# Finding the biaxial strain in the (001) plane that gives LuIn3 (Cu3Au type) a chosen density

Using CP2K with PBE+D3, we search for the biaxial strain in the (001) plane at which LuIn3 (Cu3Au type) reaches a density of 9.45 g/cm³, within 0.02 g/cm³. Calculations are available only at the following settings: -3.6, -2.4, -1.2 and 0 %.

Our starting point is 0 %, which gives 9.03 g/cm³. The value so far is too low. Since stretching a crystal usually lowers its density, the next setting should lie on the side this indicates, so we try -1.2 %. It gives 9.17 g/cm³.

A linear estimate from the last two runs puts the target at about -3.6 %. The nearest setting we can use is -3.6 %, and it gives 9.46 g/cm³. That is close enough to 9.45 g/cm³, and the search stops after three runs.